Which of the films with (11-20) faces has the wanted surface energy?

We look for a crystal among 13 films with (11-20) faces whose surface energy is 0.74 J/m², within 0.04 J/m². The surface energy is calculated with SevenNet-0, using SevenNet 0.13.0, for one candidate after the other. From earlier calculations, the candidates have the following values of mean nearest-neighbour distance.

| candidate | crystal structure | film | mean nearest-neighbour distance (Å) |
|---|---|---|---|
| ZnHgS2(11-20) | R3m | 4.0 Å | 2.340 |
| ScZnAlO4(11-20) | R3m | 6.4 Å | 1.900 |
| Ta2CS(11-20) | R-3m | 8.1 Å | 2.239 |
| Al6NiCuPt2(11-20) | P3m1 | 6.2 Å | 2.482 |
| AlGa2SbAs2(11-20) | P3m1 | 8.3 Å | 2.486 |
| Cd5Te4S(11-20) | R3m | 6.8 Å | 2.721 |
| Bi(11-20) | R-3m | 13.7 Å | 3.083 |
| Mn2BiSb(11-20) | P-6m2 | 6.3 Å | 2.680 |
| MgZnNF(11-20) | P-6m2 | 5.3 Å | 1.952 |
| MgZnCd3Te5(11-20) | R3m | 4.5 Å | 2.724 |
| MgZnO2(11-20) | P3m1 | 8.2 Å | 1.945 |
| Mg4AlSb(11-20) | R-3m | 9.4 Å | 2.845 |
| Al2GaNi2(11-20) | P3m1 | 4.0 Å | 2.419 |

In earlier results for films with (11-20) faces, the mean nearest-neighbour distance and the surface energy mostly move in opposite directions, so a larger mean nearest-neighbour distance points to a lower surface energy. This guides the choice.

1. The first candidate is ZnHgS2(11-20), with a surface energy of 0.16 J/m².
2. That is too low. Moving to a smaller mean nearest-neighbour distance, we take ScZnAlO4(11-20), whose mean nearest-neighbour distance is 1.900 Å. Its result is 1.03 J/m².
3. The linear estimate from the last two results is a mean nearest-neighbour distance of about 2.047 Å. The closest remaining candidate is MgZnNF(11-20), with 1.952 Å, and it yields 0.76 J/m².

The search ends here, as this crystal matches what we were looking for.